We want the density of Cd2TeS (P3m1) to be 5.37 g/cm³, give or take 0.01 g/cm³. The setting we change is the biaxial strain in the (0001) plane. Each run is a Stillinger-Weber calculation in LAMMPS 22 Jul 2025. Pick from -0.75, 0, +0.75 and +1.5 %. Those are the only settings we can run.

At +0.75 %, the first run gives 5.42 g/cm³. With the value too high, we look to what we know: stretching a crystal usually lowers its density. This points to +1.5 %, which gives 5.37 g/cm³. The run at +1.5 % gives 5.37 g/cm³, which meets the target. The search took two runs.